To find a crystal among 13 crystals that contain yttrium with an effective electron mass of 0.527 mₑ (within 0.020 mₑ), candidates were calculated one after another at the PBE level using Quantum ESPRESSO.

Earlier calculations provide the band gap for every candidate, as summarized below.

```
candidate	structure	band gap (eV)
Y2NbBiO7	Imma	2.146
CaYScO4	I4mm	3.497
YBiTeO2	I4mm	0.738
YInN2	P4/nmm	0.740
YSc2AlN4	P4mm	0.441
Y6ScInN8	C2/m	0.557
YAlGaN3	P2_1	2.490
YAlO3	R32	4.145
YScIn2N4	C2/m	1.688
YScIn2N4	Fmmm	1.166
Y2TaNbO8	P-4m2	1.901
Y3AlO6	R3	4.624
YSc2Al2N5	Immm	0.595
```

For crystals that contain yttrium, earlier results indicate that the effective electron mass is mostly larger where the band gap is larger. We use this to guide the choice.

For the first candidate, YAlO3, the calculation gives 0.487 mₑ. As the result is too low, Y3AlO6 was taken next because of its larger band gap, 4.624 eV, and it gives 0.535 mₑ. With 0.535 mₑ, Y3AlO6 meets the target of 0.527 mₑ, after two runs.